The target is a pressure of −17.7 GPa ± 0.3 GPa for MnSb (CsCl type). The volume per atom is varied, and each setting is evaluated with PBE in the unnamed code. Only the settings 16.364, 19.028, 19.725, 19.789, 20.931 and 22.453 Å³ can be used for the runs.

At 19.725 Å³, the first calculation yielded −17.0 GPa. It is known that a smaller volume means a higher pressure. Because the current value is too high, 22.453 Å³ was chosen next, and it yielded −21.3 GPa.

From a straight line through the last two points, the target is expected at approximately 20.169 Å³, so the nearest available setting, 19.789 Å³, was used next, giving −18.5 GPa. It was found that −17.7 GPa falls between the results for 19.725 Å³ and 19.789 Å³, which are neighbouring settings, while neither result is within the tolerance. The search was therefore ended without a match. 19.725 Å³ is the closest, at −17.0 GPa. A linear estimate places the target at about 19.755 Å³.